The question is at which strain along [11-20] under uniaxial stress the uniaxial stress of Cu5AgCl6 (P3m1) reaches -0.148 GPa, within 0.030 GPa. Calculations with PET-OMat-S+D3(BJ) in UPET provide the answer. Only the settings -1.5, -0.75, +0.75 and +1.5 % can be examined, as the runs are restricted to these values.

The first calculation, at -1.5 %, gives -0.279 GPa. Because more stretching needs more tensile stress, a result that is too low points to the side of the range where -0.75 % lies, and the run at that setting gave -0.142 GPa. That result falls within the tolerance, which brought the search to an end.